Screening single layers by ionisation energy

This exercise looks for an ionisation energy of 6.285 eV, within 0.100 eV, among 9 single layers. Candidates are run one after the other with SCAN in VASP 6.6.1. All structures had been relaxed beforehand with PBE. For each candidate the band gap is already known from previous calculations, as shown below.

| candidate | band gap (eV) |
|---|---|
| Pb4SO3 | 1.760 |
| GeSe | 1.318 |
| ZrHf2Se3S3 | 1.045 |
| WMoS4 | 1.802 |
| Ga2In4Se3S3 | 1.828 |
| MgZnCl4 | 5.139 |
| WMoTe4 | 1.166 |
| In2S3 | 1.396 |
| CdGeCl6 | 2.904 |

For single layers, earlier results link a larger band gap to a higher ionisation energy in most cases. The choice of candidates follows this rule.

1. The first candidate is MgZnCl4. Its ionisation energy comes out as 8.367 eV.
2. This is too high, so the next candidate has a smaller band gap: CdGeCl6, with 2.904 eV. It gives 8.149 eV.
3. We need a lower value and therefore a smaller band gap. The next candidate, GeSe (1.318 eV), yields 4.739 eV.
4. Drawing a straight line through the last two results gives a band gap of about 2.037 eV for the target. Next, then, is Ga2In4Se3S3 (1.828 eV), with 6.296 eV.

The result for Ga2In4Se3S3 is 6.296 eV. This meets the target, and the search is complete.